**Candidates among point defects in crystals that contain nitrogen for a specified maximum gap near the Fermi level**

This brief looks among 10 point defects in crystals that contain nitrogen for one with a maximum gap near the Fermi level of 0.5 eV, with a tolerance of 0.1 eV. Runs use r2SCAN in GPAW 26.7.0, one candidate at a time. For each candidate, the distance to the site's neighbours is already known from earlier calculations:

```
candidate	crystal structure	defect	mean distance to neighbours (Å)
NaSnN	P6_3mc	12.5% Sb	2.142
YScInN3	C2/m	25% Ge	2.285
Si2GeN4	spinel	S-doped, cell of 28 atoms	2.224
In2B3N5	Imm2	20% C	1.768
ScInN2	P2/m	16.7% Se	2.740
Al2B3N5	Cm	6.67% C	1.548
BN	wurtzite	O-doped, cell of 36 atoms	1.669
Si3N4	Fd-3m	16.7% Sb	1.996
CaCd2C3N6	C2/m	16.7% O	1.211
Ge2SiN4	P2_1/m	12.5% O	1.907
```

I rely on a trend from earlier results for point defects in crystals that contain nitrogen: those whose distance to the site's neighbours is larger mostly have a maximum gap near the Fermi level that is smaller.

Starting with O-doped BN, I obtain 5.6 eV. The result is above the target. Next is YScInN3 with 25% Ge, whose distance to the site's neighbours is larger at 2.285 Å. It gives 1.3 eV. That is too high, so I turn to a crystal with a larger distance to the site's neighbours: ScInN2 with 16.7% Se, at 2.740 Å. It gives 0.5 eV. This crystal meets the target, which ends the search after three runs.